Which of 11 crystals of two elements has an elastic constant C33 of 100 GPa, within 20 GPa? To answer this, candidates are calculated one after another with r2SCAN in the unnamed plane-wave code.

The table below lists the volume per atom of every candidate, taken from earlier calculations.

| candidate | structure | volume per atom (Å³) |
|---|---|---|
| Si5Sn | P3m1 | 22.4 |
| TiGa | P4/mmm | 15.4 |
| WC | WC type | 10.4 |
| AuRu | WC type | 15.5 |
| NbN | I4_1md | 10.9 |
| CO2 | I-42d | 7.6 |
| GeSe | R3m | 23.7 |
| TaW2 | I4/mmm | 16.5 |
| MoB2 | P6/mmm | 8.7 |
| WP | WC type | 14.5 |
| MgBe3 | P-6m2 | 11.6 |

Among crystals of two elements, a larger volume per atom has mostly come with a lower elastic constant C33 in earlier results. The search used this to decide which candidate to try.

The first candidate is WC, and its elastic constant C33 comes out as 993 GPa. Too high, so a crystal with a larger volume per atom is tried: GeSe, at 23.7 Å³, which gives 24 GPa. From a straight line through the last two results, the target should lie at a volume per atom of about 22.7 Å³. Si5Sn, at 22.4 Å³, is the nearest of those left and gives 181 GPa. The closest result in this search was 24 GPa for GeSe. Based on the rule used and on all results so far, the wanted crystal needs a volume per atom between 22.4 Å³ and 23.7 Å³, and none of the remaining candidates has one. The search therefore ends without finding it.